This search goes through 10 crystals of three elements, calculating the Young's modulus of each in turn with PET-OMat-S in UPET 0.3.1, until one reaches 535.6 GPa within 10.0 GPa.

The volume per atom of each candidate is known from earlier calculations, as listed below.

| candidate | structure | volume per atom (Å³) |
|---|---|---|
| MgCd2Te3 | I-4m2 | 35.72 |
| ZnGeP2 | I-42d | 20.48 |
| GaIn5N6 | Pm | 15.33 |
| Zn3Ag3Sn2 | Pmm2 | 19.55 |
| Si7SnC8 | P3m1 | 11.18 |
| Zn2CdTe3 | P6_3mc | 31.76 |
| MnFeP | P-62m | 11.31 |
| BaCa2S3 | P-3m1 | 26.55 |
| WMo3N4 | C2/m | 10.08 |
| Ti2GaMo | P4/mmm | 15.93 |

Guiding the choice is a trend from earlier results for crystals of three elements: those with a larger volume per atom mostly have a lower Young's modulus.

A first calculation, for MnFeP, returns 253.5 GPa.

Below target, so the search moves to a smaller volume per atom: WMo3N4 at 10.08 Å³ gives 537.5 GPa.

With a result matching 535.6 GPa, this crystal is the one looked for. It took two runs.